Determination of the biaxial strain in the (001) plane at which Fe2CoNi (P4/mmm) attains a target mean nearest-neighbour distance

We searched for the biaxial strain in the (001) plane that brought the mean nearest-neighbour distance of Fe2CoNi (P4/mmm) to 2.480 Å, within 0.001 Å, using MACE-MPA-0 calculations performed with MACE. The grid of settings comprised -1, -0.5, 0, +0.5 and +1 % only.

At -0.5 %, the initial calculation yielded 2.472 Å.

Because stretching a crystal usually moves its atoms apart, and the result up to that point was too low, +0.5 % was chosen next. It gave 2.477 Å.

A linear estimate from the last two runs placed the target near +1.10 %, so the next run was made at +1 %, the closest available setting. It gave 2.480 Å.

With this result inside the tolerance, the search ended.